**Control of the strain along [001] under uniaxial stress to set the volume per atom of BaSrZrSnO6 (F-43m)**

Calculations with rigid-ion Morse (LAMMPS) are used to find the strain along [001] under uniaxial stress that brings the volume per atom of BaSrZrSnO6 (F-43m) to 14.06 Å³, within 0.02 Å³. Calculations are available only at the following settings: -1.5, 0, +1.5 and +3 %.

An initial run at +3 % gives 14.41 Å³. The result so far is too high. Given that stretching a crystal usually gives it more volume, 0 % is chosen next and yields 14.16 Å³.

From a straight line through the last two runs, the target lies at about -1.2 %. The run at -1.5 %, the closest available setting, gives 14.05 Å³. This agrees with the target within the tolerance. The search ends after three runs.

The complete run sequence, in order of execution, is given below.

| strain (%) | volume per atom (Å³) |
|---|---|
| 3 | 14.41 |
| 0 | 14.16 |
| -1.5 | 14.05 |